The target is a volume per atom of 13.44 Å³, within 0.60 Å³. There are 14 crystals that contain oxygen to choose from. Candidates are calculated one by one, using PBE in the unnamed plane-wave code. The table lists the mean atomic mass of each candidate. These values are already known.

```
candidate	structure	mean atomic mass (u)
Zn3BiO	P-62m	84
LaHfO	Immm	111
MgO	R3m	20
CaO	wurtzite	28
Fe2O3	R-3c	32
HfO2	I4_1/amd	70
Cu3O	P4/mmm	52
Li2TiO2	P4/mmm	19
Lu4ZrO	I4/mmm	135
Zn2Cd3O5	C2	55
Sn3Bi2O3	P-3m1	103
TiSn2O6	C2/m	42
Ga2O	antifluorite	52
Sn3O	Im-3m	93
```

Earlier results for crystals that contain oxygen show a trend. Those with a higher mean atomic mass mostly have a larger volume per atom. This guides the choice.

The first calculation is for Ga2O. It gives a volume per atom of 17.66 Å³. The value is too high. The next crystal, CaO, has a lower mean atomic mass: 28 u. It gives 16.69 Å³. That is too high. So the next crystal should have a lower mean atomic mass. The choice is Li2TiO2, with a mean atomic mass of 19 u. It gives 13.70 Å³. This crystal meets the target of 13.44 Å³. The search is complete.